The goal is a band gap of 0.647 eV for W3MoSe6S2 (P3m1), within 0.010 eV. The setting varied is the biaxial strain in the (0001) plane. Calculations use LDA in SIESTA. The structures used here come from a prior relaxation with PBE+D3(BJ). The available settings are limited to -1.6, -0.8, 0, +0.8 and +1.6 %.

The first run is at 0 %. It gives 0.569 eV.
The target is higher than this result. A second point is needed to find the direction. At +1.6 %, the value is 0.267 eV.
The last step increased the distance to the target. The next setting, −1.6 %, lies on the other side. The calculation gives 0.650 eV.
The result is close enough to the target. The search finishes after three runs.